Our task concerns NbN (NiAs type). We look for the biaxial strain in the (0001) plane at which its in-plane stress is -15.4 GPa, within 2.0 GPa. The calculations use PBEsol and run in the unnamed plane-wave code. Only the following settings can be chosen for a run: -2, -1, +1 and +2 %.

Let us start with -1 %. The result is -7.8 GPa.

The current value is too high. Here the physics helps, since more stretching needs more tensile stress. The next setting is therefore -2 %. It gives -16.3 GPa.

The result is close enough to the target of -15.4 GPa. We can stop the search now.

If we interpolate between the runs, we can go one step further. Exactly -15.4 GPa would be reached near -1.89 %.